**Tuning the volume per atom of SiGe (zinc blende) by varying the biaxial strain in the (001) plane**

For SiGe (zinc blende), which biaxial strain in the (001) plane gives a volume per atom of 21.04 Å³, to within 0.03 Å³? Calculations with PBEsol, run in the unnamed code, will tell us. Calculations are possible at -1, -0.5, 0, +0.5 and +1 %, but not at any setting in between.

We start at 0 %, which gives 21.25 Å³.

The current value is too high, and stretching a crystal usually gives it more volume. This points towards -0.5 %, where the result is 21.12 Å³.

A linear estimate from the last two runs puts the target at about -0.81 %. The nearest setting we can use is -1 %, giving 20.99 Å³.

Between -1 % and -0.5 % the result passes through 21.04 Å³, but neither setting gives a value within the tolerance. The nearer one is -1 %, with 20.99 Å³. On a straight line between the two results, the target would sit at approximately -0.81 %.